This part concerns CO2 (Pbcn). Using HSE06+D3 calculations in VASP 6.6.1, I search for the pressure at which its band gap is 8.8 eV, give or take 0.1 eV. My runs are restricted to 0, 2, 4 and 8 GPa.

At 4 GPa I get 8.6 eV. This is too low. One run does not tell me which direction to go, so I made a second run at 0 GPa, which gives 8.3 eV. A straight line through the last two runs reaches the target at about 6.7 GPa. The nearest available setting is 8 GPa, which gives 8.8 eV. This meets the target: at 8 GPa the result is 8.8 eV, after three runs in total.